## Finding the strain along [0001] under uniaxial stress that gives Ta6AsP5 (P-62m) a chosen mean nearest-neighbour distance

At what strain along [0001] under uniaxial stress does the mean nearest-neighbour distance of Ta6AsP5 (P-62m) reach 2.5436 Å, within 0.0009 Å? Calculations with PET-OMat-S in UPET 0.3.1 answer this. Only 0, +1, +2 and +3 % are open to calculation.

We start at 0 % and get 2.5317 Å. So far the result is too low. We know that stretching a crystal usually moves its atoms apart. That points to +1 %, which gives 2.5371 Å. A straight line through the last two results points to +2.2 %. The nearest setting we can use is +2 %. It gives 2.5430 Å. This is within the tolerance. The search ends.